Determination of the biaxial strain in the (001) plane that yields a prescribed volume per atom in TaSbO5 (Pm)

A sequence of runs with PBEsol in VASP 6.6.1 is carried out to identify the biaxial strain in the (001) plane at which the volume per atom of TaSbO5 (Pm) equals 13.43 Å³ within 0.06 Å³. The settings considered here are restricted to -4.5, -3, -1.5 and 0 %.

An initial run is made at 0 % and results in 13.78 Å³. It is known that stretching a crystal usually gives it more volume. With the current value too high, the calculation was therefore repeated at −1.5 %, which yielded 13.45 Å³. This lies within the tolerance, and the search was concluded after two runs.